# Setting the density of Al3Ga2InP6 (Cm) through the share of P replaced by N

Which share of P replaced by N brings the density of Al3Ga2InP6 (Cm) to 4.8 g/cm³? We accept anything within 0.1 g/cm³. To find out, we run PBE in SIESTA. There are runs at 0, 16.7, 66.7, 83.3 and 100 %. Those are the only settings we can use.

We start at 16.7 %. The result is 3.5 g/cm³.

That is too low. One run does not tell us which way to go, so we try 0 %. It gives 3.3 g/cm³.

We moved away from the target. Turning around, we run at 66.7 % and get 4.2 g/cm³.

Still short of the target, though moving the right way. At 83.3 % we get 4.5 g/cm³.

Draw a straight line through the last two runs. It hits the target at about 100 %. The nearest setting we can use is 100 %, and it gives 4.9 g/cm³.

That is close enough to the target. The search took five runs.